# Selecting one of the films with (10-10) faces that contain germanium by surface energy

The aim is to find which of 9 films with (10-10) faces that contain germanium has a surface energy of 0.51 J/m², to within 0.06 J/m². The surface energy is calculated for one candidate at a time with PBEsol in GPAW 26.7.0.

The mean nearest-neighbour distance of each candidate is known from earlier calculations and is listed below.

```
candidate       crystal structure    film  mean nearest-neighbour distance (Å)
FeGe(10-10)                P6/mmm   5.7 Å                               2.4011
ScAgGe(10-10)               P-62m  13.8 Å                               2.6647
WMoGe2(10-10)               P-3m1   8.2 Å                               2.4996
GeSn(10-10)             NiAs type  10.0 Å                               2.7905
SiGe5C6(10-10)               P31m  14.3 Å                               1.7431
GeTe(10-10)             NiAs type  18.4 Å                               2.8806
Si2GeC(10-10)              P6_3mc  11.8 Å                               2.0237
CaGe2(10-10)               P6_3mc   6.9 Å                               2.6993
ScAuGe(10-10)              P6_3mc   7.5 Å                               2.6558
```

For films with (10-10) faces that contain germanium, previous results indicate that the surface energy is mostly lower where the mean nearest-neighbour distance is larger, and the search makes use of this.

A first calculation, for GeTe(10-10), returns 0.35 J/m². With the value below the target, a candidate with a smaller mean nearest-neighbour distance is needed, and CaGe2(10-10) (2.6993 Å) gives 0.91 J/m². Linear estimate from the last two results: mean nearest-neighbour distance about 2.8288 Å. Closest remaining candidate: GeSn(10-10), at 2.7905 Å. Result: 0.40 J/m². The search ends without a match. Judging by the results so far and the rule used to guide the search, the sought crystal should have a mean nearest-neighbour distance between 2.6993 Å and 2.7905 Å, yet none of the untried candidates falls within that range. The closest result was that of GeSn(10-10), at 0.40 J/m².